# Searching crystals of three elements for a given maximum zone-centre phonon frequency without LO shift

I ask which of 9 crystals of three elements has a maximum zone-centre phonon frequency without LO shift of 210 cm⁻¹, within 40 cm⁻¹, and calculate the maximum zone-centre phonon frequency without LO shift for one candidate at a time with PET-MAD-S 1.6 in UPET.

Each candidate's mean atomic mass is given below. These values are known before the search starts.

```
candidate           mean atomic mass (u)
SiSn2C5 (P3m1)                      40.7
Al4SeS3 (Pm)                        35.4
Zn3CdF8 (Pm-3m)                     38.4
PtRu2W (Heusler)                   145.3
Zr2SiPb (Pmn2_1)                   104.4
Pb2SeS (P4/mmm)                    131.4
BeSiN2 (P-6m2)                      16.3
PtSnS4 (Imma)                       73.7
Cs3Na2Br5 (I4/mmm)                  84.4
```

In earlier results for crystals of three elements, crystals with a higher mean atomic mass mostly had a lower maximum zone-centre phonon frequency without LO shift. I rely on this when picking the next candidate.

The first candidate is Cs3Na2Br5, and its maximum zone-centre phonon frequency without LO shift comes out as 159 cm⁻¹.

That is too low, so I turn to a crystal with a lower mean atomic mass: SiSn2C5, whose mean atomic mass is 40.7 u. It gives 1088 cm⁻¹.

A linear estimate from the last two results places the target near a mean atomic mass of 82.0 u. The closest remaining candidate is PtSnS4 (73.7 u). It gives 333 cm⁻¹.

After three runs, I have not found a suitable crystal. The results and the search rule place the mean atomic mass of the wanted crystal between 73.7 u and 84.4 u, and no candidate left untried lies in that interval. The nearest value I obtained was 159 cm⁻¹, for Cs3Na2Br5.